# The volume per atom of TiCo (CsCl type) as a function of pressure

The question addressed here is at which pressure the volume per atom of TiCo (CsCl type) equals 13.228 Å³ to within 0.060 Å³. Calculations with r2SCAN in VASP are used to answer it. The available runs are restricted to the settings 0, 4, 8 and 12 GPa.

The first run, at 4 GPa, gives 13.030 Å³. It is known that pressure lowers the volume per atom. With the present value too low, the appropriate next setting is 0 GPa, and it gives 13.340 Å³. The results for 0 GPa and 4 GPa enclose the target of 13.228 Å³, but both miss it by more than the tolerance, and no other setting lies between them. The best available result is 13.340 Å³, for 0 GPa. A linear estimate puts the target at about 1.4 GPa.